Reaching a chosen volume per atom in Cu3Au (Cu3Au type) by adjusting pressure

At which pressure does the volume per atom of Cu3Au (Cu3Au type) reach 13.2 Å³, within 0.1 Å³? To answer this, calculations with PBE in SIESTA 5.4.2 are run at several settings. In answering it, we can draw only on calculations at 0, 4, 8, 12 and 16 GPa, the settings at which runs are possible.

The first run, at 0 GPa, gives 13.5 Å³. The result up to this point is too high. It is known that pressure lowers the volume per atom, so the setting has to be shifted accordingly, and with 4 GPa the calculation gives 13.2 Å³. This meets the target of 13.2 Å³ within the tolerance, and so the search is finished.